### Finding the biaxial strain in its plane that gives WTeSe (single layer) a chosen band gap

For WTeSe (single layer), we look for the biaxial strain in its plane at which the band gap comes to 0.7 eV, within 0.1 eV. Each run is a calculation with r2SCAN in VASP. Calculations are available only at the following settings: 0, +1.2, +2.4 and +4.8 %.

We start at 0 % and obtain 1.4 eV. Since the first run already sat at one end of the range of settings and its value was too high, the remaining candidates all lie on one side of it. Of these, +1.2 % comes next, and it gives 1.3 eV.

The last step went the right way but not far enough, so the next run is at +4.8 %, further on. It gives 0.7 eV. With this, the target of 0.7 eV is met within the tolerance, and the search is complete.